Finding the share of Ga replaced by Al that gives GaCdAsS (R3m) a chosen density

We seek the share of Ga replaced by Al at which GaCdAsS (R3m) has a density of 4.45 g/cm³, within 0.04 g/cm³. The calculations use HSE06 in the unnamed code. Only the following settings can be computed: 0, 25, 50, 75 and 100 %.

We start at 25 %. The result is 4.81 g/cm³.

Too high. A single run cannot show the direction. The next run is at 75 %. It yields 4.45 g/cm³. The result is close enough to 4.45 g/cm³. No further run is needed.